Using pressure to adjust the lattice parameter a of SrY2TiO6 (R32)

Calculations with MACE-MPA-0 in MACE 0.3.16 are used to answer one question: at which pressure does SrY2TiO6 (R32) reach a lattice parameter a of 5.8564 Å, within 0.0040 Å? Runs can only be made at 0, 2, 4 and 8 GPa.

We start at 0 GPa. The result is 5.9014 Å. Here the result is too high. Since pressure usually shortens the lattice parameters, we can tell where to look rather than guess. The next run uses 2 GPa, and it yields 5.8780 Å. The last two runs define a straight line. It meets the target at about 3.8 GPa, so we take the nearest setting, 4 GPa. The result is 5.8573 Å. The result lies within the tolerance, so no further runs are needed.